We seek the strain along [11-20] under uniaxial stress for which the calculated density of NbWC (P3m1) equals 12.325 g/cm³ within 0.006 g/cm³. All runs use PBEsol in VASP 6.6.1. Calculations are available only at the following settings: -1, -0.5, 0, +0.5 and +1 %.

A first calculation at 0 % gives 12.289 g/cm³. Result so far: too low. Physical basis for the next step: stretching a crystal usually lowers its density. Next setting: -1 %, giving 12.353 g/cm³. From a linear estimate based on the last two runs, the target should be reached at roughly -0.56 %. The nearest available setting is -0.5 %, so the next run is made there. It gives 12.321 g/cm³. This meets the target of 12.325 g/cm³ within the tolerance. The search is complete.

In order of execution, the runs described above are as follows.

```
strain (%)  density (g/cm³)
0                    12.289
-1                   12.353
-0.5                 12.321
```